### Finding the biaxial strain in the (0001) plane that gives BeCdSeS (P3m1) the wanted band gap

The task is to find out at which biaxial strain in the (0001) plane the band gap of BeCdSeS (P3m1) equals 0.7 eV, within 0.1 eV, using calculations with PBEsol+D3(BJ) in GPAW. For this question, the runs are limited to -3.6, -2.4, -1.2 and 0 %. Other settings cannot be computed here.

Our first run is at 0 %. It gives 1.0 eV. Here is what we know so far: the first run used the end of the range, and its value is too high. The remaining settings all lie on one side of it. Trying -2.4 % next, we get 0.7 eV. This result is within the tolerance, and we are done after two runs.